### MgZnO2 (Pmn2_1): biaxial strain in the (001) plane required for a target volume per atom

Calculations with PBE in SIESTA determine at which biaxial strain in the (001) plane the volume per atom of MgZnO2 (Pmn2_1) reaches 12.364 Å³ within 0.020 Å³. Calculations are available only at -2, -1, 0, +1 and +2 %.

The first run, at +2 %, gives 12.530 Å³. The current value is too high, and stretching a crystal usually gives it more volume. Accordingly, +1 % is tried next and yields 12.474 Å³. A straight line through the last two runs reaches the target at about -1.0 %. The nearest available setting, -1 %, gives 12.239 Å³. A linear estimate from the last two runs puts the target at about +0.1 %. The nearest setting available is 0 %, which gives 12.364 Å³. This meets the target within tolerance, which ends the search.